The target is an effective hole mass of 0.747 mₑ for ZrSnPb2O6 (I4/m), within 0.004 mₑ, and the setting to find is the pressure. The runs used PBEsol in VASP 6.6.1. Runs are possible only at 0, 4, 8 and 16 GPa.

The first run, at 8 GPa, gives 0.785 mₑ. Too high. One point does not tell which way to move, so the next run is at 0 GPa and gives 0.833 mₑ. From a straight line through the last two points, the target falls at about 14.3 GPa. At 16 GPa, the nearest setting, the result is 0.750 mₑ. This lies within the tolerance of the target, which ends the search.